Which biaxial strain in the (110) plane gives NbAs (I4_1md) an in-plane stress of -8.090 GPa, within 0.700 GPa? We answer this with PET-OMat-S calculations in UPET. Here the calculation accepts only a few settings, namely -2, -1, +1 and +2 %.

A first calculation at +2 % gives 6.367 GPa. The last value is too high, and more stretching needs more tensile stress. So we step to -1 %, where the calculation returns -3.911 GPa. A linear estimate from the last two runs points to about -2.2 %. We run at -2 %, the closest setting we have, and get -8.196 GPa. We are now within the tolerance, so no further run is needed. The search takes three runs in total.